The question is which of 13 crystals of space group C2 that contain oxygen reaches a Young's modulus of 167 GPa to within 5 GPa. Candidates are calculated one after another with rigid-ion Morse in LAMMPS.

The table below lists the mean nearest-neighbour distance of each candidate, taken from earlier calculations.

| candidate | mean nearest-neighbour distance (Å) |
|---|---|
| ZrTiGe4O12 | 1.74 |
| Zr6SiGeO16 | 1.92 |
| MgZn5O6 | 1.96 |
| SiSn3O8 | 1.88 |
| MgZn3Si4O12 | 1.67 |
| SnSiO4 | 1.68 |
| Si2GeO6 | 1.61 |
| Ti2GeO6 | 1.74 |
| ZrSi2GeO8 | 1.64 |
| Si3GeO8 | 1.61 |
| SiO2 | 1.60 |
| Ca2ZnCoSi4O12 | 1.71 |
| MgZn3Ge4O12 | 1.76 |

Within crystals of space group C2 that contain oxygen, the mean nearest-neighbour distance and the Young's modulus have so far tended to rise together, those with a larger mean nearest-neighbour distance mostly having a higher Young's modulus. This informs the selection.

First to be calculated is Ca2ZnCoSi4O12, with 146 GPa. Below target. Next: ZrTiGe4O12, larger mean nearest-neighbour distance (1.74 Å). Result: 152 GPa. This is too low, so a crystal with a larger mean nearest-neighbour distance is taken next: MgZn3Ge4O12, with 1.76 Å. It gives 68 GPa. Deviation from the rule for MgZn3Ge4O12: result further from target. The mean nearest-neighbour distance is not all that counts. Search continued. Since the value lies below the target, Zr6SiGeO16 is chosen for its larger mean nearest-neighbour distance of 1.92 Å. Its result is 302 GPa. Too high. Moving to a smaller mean nearest-neighbour distance, the search takes SiSn3O8, whose mean nearest-neighbour distance is 1.88 Å, and obtains 164 GPa. This crystal meets the target of 167 GPa, which concludes the search after five runs.